Exercise: at which strain along [001] under uniaxial stress does the mean nearest-neighbour distance of LiPdPt6 (P4/mmm) reach 2.727 Å, within 0.001 Å? Calculations with PET-OMat-S in UPET answer this. Only the settings -3, -2, -1 and 0 % can be used for runs.

A first run at -1 % yields 2.732 Å.

So far the result is too high, and stretching a crystal usually moves its atoms apart. This points to -2 %, which gives 2.729 Å.

A straight line through the last two runs reaches the target at about -2.7 %. The nearest available setting is -3 %, which gives 2.727 Å.

This matches 2.727 Å within the tolerance, which ends the search.